We search 13 films with (010) faces for an ionisation energy of 6.1 eV, allowing 0.1 eV either way. One candidate at a time, the ionisation energy is calculated with LDA in CP2K. Before these calculations, all structures were relaxed with PBEsol. Earlier calculations give us a starting point: the band gap of each candidate, shown in the table below.

| candidate | crystal structure | film | band gap (eV) |
|---|---|---|---|
| YGa2InN4(010) | – | 12 Å, Y at the surface | 0.70 |
| ZrInAgTe3(010) | P2_1/m | 4.1 Å | 0.96 |
| Ga2S3(010) | Cc | 6.4 Å | 1.89 |
| Ag2Te(010) | P2_1/c | 6.6 Å | 0.49 |
| Al6As5P(010) | Cm | 6.0 Å | 0.32 |
| Al2In2As3P(010) | Cm | 4.1 Å | 1.74 |
| Zn4SeS3(010) | Cm | 9.6 Å | 2.34 |
| MgSiN2(010) | Pna2_1 | 6.5 Å | 2.66 |
| Ga2In2BiP3(010) | Cm | 10.2 Å | 0.63 |
| Sc2InN3(010) | Immm | 6.8 Å | 1.07 |
| CsInTe3(010) | P2_1/c | 6.6 Å | 1.50 |
| Si2Ge3Sn(010) | Imm2 | 18.2 Å, H-capped | 0.50 |
| Cu2BrCl(010) | Pmc2_1 | 13.2 Å | 0.99 |

Earlier results for films with (010) faces show that those with a larger band gap mostly have a higher ionisation energy as well. We use this to guide the choice among the candidates.

1. The search opens with Al2In2As3P(010), whose calculated ionisation energy is 5.5 eV.
2. Too low. The next candidate should have a larger band gap, so we pick Zn4SeS3(010), with 2.34 eV, and get 6.0 eV.

This crystal matches the target of 6.1 eV, so the search ends after two runs.